The aim is to find which of 9 single layers has an electron affinity of 3.67 eV to within 0.07 eV. Candidates are taken one at a time and calculated with HSE06@PBE in GPAW 26.7.0. Structural relaxation was done beforehand with r2SCAN+D3(BJ).

For each candidate, the band gap from earlier calculations is listed here.

| candidate | band gap (eV) |
|---|---|
| ZrHf2Se2S4 | 1.802 |
| GeSn3Se8 | 1.103 |
| Ga5InTe6 | 2.035 |
| AlClO | 7.506 |
| PtO2 | 3.279 |
| CdGeBr6 | 2.610 |
| CdBr2 | 4.424 |
| BiI3 | 3.291 |
| In2Se3 | 1.975 |

In single layers, as earlier results show, the electron affinity mostly decreases as the band gap becomes larger. This served as our guide in the search. For In2Se3, the first candidate, the calculated electron affinity is 3.94 eV. Too high, so we move to a larger band gap. The candidate CdGeBr6 has 2.610 eV and gives 5.14 eV. Here the result for CdGeBr6 went against the trend in band gap, moving away from the target. We take this into account and continue. Since the value is too high, the next choice is CdBr2, with a larger band gap of 4.424 eV. Its result is 3.56 eV. The result is below the target. We therefore pick BiI3, whose band gap is smaller at 3.291 eV, and obtain 3.69 eV. Since this crystal meets the target, we stop here.